Among 15 crystals of three elements, I'm looking for one whose minimum direct gap comes to 0.723 eV, within 0.070 eV. Method: rSCAN in GPAW, one candidate per run. All structures come from an earlier relaxation with rev-vdW-DF2. The mean atomic mass is already known for each candidate:

```
candidate,mean atomic mass (u)
MgSnO2 (P4mm),43.8
Zn2GeSe3 (P3m1),73.4
ZnPbS2 (P3m1),84.2
WMoS4 (P-6m2),68.0
Sc2Ge2Te5 (P-3m1),97.0
GePbP2 (R3m),85.4
InB7N8 (Amm2),18.9
In2Ge2O5 (P-3m1),50.5
Ge2As2Te5 (P-3m1),103.7
B6PN5 (R32),13.8
CdPbS2 (P3m1),95.9
Zn2GeS3 (P3m1),49.9
WMoSe4 (P-6m2),99.3
W3MoTe8 (P-6m2),139.0
Pb4Se3S (Pmm2),137.2
```

For crystals of three elements, previous results show the minimum direct gap is mostly smaller where the mean atomic mass is higher. We use this to pick the next candidate.

1. Starting with Zn2GeS3, the calculated minimum direct gap is 1.537 eV.
2. The result is above the target, so the next candidate should have a higher mean atomic mass. Sc2Ge2Te5 has 97.0 u and comes out at 0.749 eV.

This crystal fits the target of 0.723 eV. The search ends here.